Screening crystals of space group C222 by formation energy

The goal is a formation energy of −2.995 eV/atom, within 0.100 eV/atom. The candidates are 11 crystals of space group C222. We calculate them one after the other with MACE-MPA-0, using MACE 0.3.16. Here is the mean nearest-neighbour distance for each candidate, taken from earlier calculations.

| candidate | mean nearest-neighbour distance (Å) |
|---|---|
| NbCr2Si6 | 2.48 |
| Hf2CoNi3Si4 | 2.38 |
| AuPdBi8 | 2.97 |
| Zr2Ni2PtRuSi4 | 2.44 |
| AgPdSn8 | 2.84 |
| Zr2TiGeO8 | 1.97 |
| ZrHf2TiSe8 | 2.60 |
| Cr8CN3 | 1.92 |
| Ti2Al4W3 | 2.63 |
| TiSn3O8 | 2.02 |
| ZrSi2O6 | 1.67 |

Which candidate comes next? For crystals of space group C222, earlier results help. A larger mean nearest-neighbour distance there mostly means a higher formation energy.

We start with Cr8CN3. Its formation energy comes out as −0.263 eV/atom. Too high. We move to a smaller mean nearest-neighbour distance and choose ZrSi2O6, whose mean nearest-neighbour distance is 1.67 Å. The result is −3.011 eV/atom. The search ends here, after two runs. This is the crystal we looked for.